Screening crystals that contain aluminium for a chosen elastic constant C11

The question is which of 11 crystals that contain aluminium has an elastic constant C11 of 356.2 GPa, within 5.0 GPa. The elastic constant C11 is calculated for one candidate at a time with MACE-MPA-0 in MACE. For each candidate, the formation energy is known from previous calculations and is shown below.

| candidate | structure | formation energy (eV/atom) |
|---|---|---|
| CdAl2O4 | R3m | −2.5316 |
| Al3CoRh | P3m1 | −0.6475 |
| ZrAlSiC | P4/mmm | 0.1665 |
| Al2CS | I-42d | −0.6098 |
| TaAlWC | R3m | −0.2272 |
| Al2CoCu | Heusler | −0.3844 |
| YAl3O6 | R3 | −3.2163 |
| LaScAlGaO6 | R3 | −3.0762 |
| AlGaIr2 | P4/mmm | −0.6788 |
| Al2Ga3InN6 | P-4m2 | −0.7148 |
| ScAl2InO6 | P-3m1 | −2.9146 |

Among crystals that contain aluminium, earlier results indicate that a higher formation energy usually goes with a lower elastic constant C11. That trend is used to guide the search.

The first candidate is ScAl2InO6, and its elastic constant C11 comes out at 289.8 GPa. As the result lies below the target, the search continues with YAl3O6, where the formation energy is lower at −3.2163 eV/atom, and obtains 359.4 GPa. Since this meets the target value 356.2 GPa, the search is finished.